For VMnP (P4/nmm), we look for the biaxial strain in the (110) plane that brings the mean nearest-neighbour distance to 2.3894 Å, within 0.0002 Å. Each setting is calculated with MACE-MPA-0, using MACE 0.3.16. The available settings are 0, +1, +2 and +3 %. Runs at other values are not possible.

At 0 % the result is 2.3755 Å.

Current value: too low. Because stretching a crystal usually moves its atoms apart, the search moves toward +2 %. Result: 2.3888 Å.

The change went the right way, so we go on to +3 %. The result is 2.3894 Å.

With this, the target 2.3894 Å is met within the tolerance. The search is complete.